### Matching a set minimum direct gap among crystals that contain caesium

The task is to find, among 11 crystals that contain caesium, one whose minimum direct gap is 4.49 eV within 0.20 eV. Calculations use PBE in VASP, one crystal at a time. For each candidate, the formation energy from earlier calculations is as follows.

```
candidate	structure	formation energy (eV/atom)
Cs2ScAgCl6	Fm-3m	-1.82
CsSrBr3	Pnma	-2.12
Cs2Sn2I3Br3	Pmmm	-1.18
CsCaLiF4	P4/mmm	-3.04
Cs2RbSn3I9	P-3m1	-1.05
CsS2O6	R-3m	-0.61
Cs2InAgCl6	Fm-3m	-1.41
Cs2RbLaCl6	Fm-3m	-2.19
Cs2CaZnBr6	Fm-3m	-1.67
CsPbBrCl2	P4/mmm	-1.50
Cs2GaTlCl3F3	R3m	-1.74
```

Earlier results for crystals that contain caesium show that those with a higher formation energy mostly have a smaller minimum direct gap. This guides the choice here. First: Cs2ScAgCl6, with a minimum direct gap of 3.34 eV. To bring the value up, Cs2RbLaCl6 follows, whose formation energy of -2.19 eV/atom is lower. Result: 4.87 eV. On a straight line through the last two points, the target lies near a formation energy of -2.10 eV/atom. CsSrBr3 (-2.12 eV/atom) is nearest and yields 4.54 eV. This is the crystal that was sought, and the search ends.